Which pressure brings BaGeO3 (cubic perovskite) to the wanted volume per atom

Here is how I looked for the pressure that brings the volume per atom of BaGeO3 (cubic perovskite) to 11.84 Å³, within 0.03 Å³. All runs used r2SCAN in GPAW 26.7.0. Keep in mind that the calculations can only be done at 0, 2, 4 and 8 GPa.

At 0 GPa, the first result was 12.11 Å³. With the current value too high, and given that pressure lowers the volume per atom, the sensible next step was 2 GPa. It produced 11.98 Å³. A straight line through the last two runs reaches the target at about 4.2 GPa. The nearest setting available is 4 GPa, which gave 11.85 Å³. Since that falls inside the tolerance, no further runs were needed. In total it took three runs.